To find the biaxial strain in the (0001) plane that brings the minimum optical phonon frequency of Mg2PCl (R3m) to 65 cm⁻¹ (within 1 cm⁻¹), I ran a series of PBE calculations with VASP. You can't pick an arbitrary value here. Runs are possible only at -2.4, -1.2, 0, +1.2 and +2.4 %.

The first run, at 0 %, gives 68 cm⁻¹.
Too high, but a single run doesn't show the trend. A second run at +2.4 % gives 74 cm⁻¹.
A straight line through the last two runs reaches the target at about -1.2 %. The nearest available setting is -1.2 %, which gives 65 cm⁻¹.
The result is within the tolerance around the target, which ends the search after three runs.

Here is the full list of runs, in the order I ran them:

```
strain (%)  min. optical phonon at Γ (cm⁻¹)
0                                        68
2.4                                      74
-1.2                                     65
```